# Density of states near the Fermi level of Mo (bcc) as a function of thickness of a film with (110) faces

The thickness of a film with (110) faces at which the density of states near the Fermi level of Mo (bcc) reaches 0.965 states/eV per atom, within 0.010 states/eV per atom, is sought by calculations with PBE in Quantum ESPRESSO 7.5. No settings other than 4.5, 8.9, 13.4 and 17.9 Å can be used for runs.

A value of 0.780 states/eV per atom results from the initial run at 17.9 Å.

The first run was made at one end of the available settings, and its value was too low. Only settings on one side remain, so 8.9 Å was run next. It gave 0.968 states/eV per atom.

This is within the tolerance, and the search ends after two runs.